**Biaxial strain in the (001) plane and the strain normal to the plane of CsScCl4 (P4_2/nmc)**

Calculations with PBEsol in Quantum ESPRESSO are used to determine the biaxial strain in the (001) plane at which CsScCl4 (P4_2/nmc) has a strain normal to the plane of -0.30 %, within 0.06 %. Runs can be carried out at -2, -1, +1 and +2 %, and at no other settings.

At -1 %, the initial calculation yields 0.30 %. As the result is too high and a crystal that is stretched in a plane usually gets thinner across it, the search moves to +2 %. That run gives -0.49 %. Drawing a straight line through the two most recent results puts the target near +1.3 %. The closest setting that can be used, +1 %, yields -0.27 %. The result is close enough to the target value of -0.30 %, so the search ends after three runs.

The following table collects every run described in this article, arranged in the sequence in which it was performed.

\begin{tabular}{lr}
\hline
strain (\%) & normal strain (\%) \\
\hline
-1 & 0.30 \\
2 & -0.49 \\
1 & -0.27 \\
\hline
\end{tabular}